### Choice of biaxial strain in the (11-20) plane for a target mean nearest-neighbour distance in TaP (WC type)

The task in this entry is to find the biaxial strain in the (11-20) plane at which the mean nearest-neighbour distance of TaP (WC type) comes to 2.5095 Å, with a tolerance of 0.0020 Å. I use PBEsol in GPAW 26.7.0. The available settings are limited to -2.25, -1.5, -0.75 and 0 %. No other settings can be run.

I start at 0 % and obtain 2.5212 Å.

With the value too high at this point, I use the fact that stretching a crystal usually moves its atoms apart. Accordingly I run -1.5 % next, which gives 2.4981 Å.

The linear estimate through the last two points is -0.76 %. Taking the nearest available setting, -0.75 %, I obtain 2.5091 Å.

This is within the tolerance, so I stop here.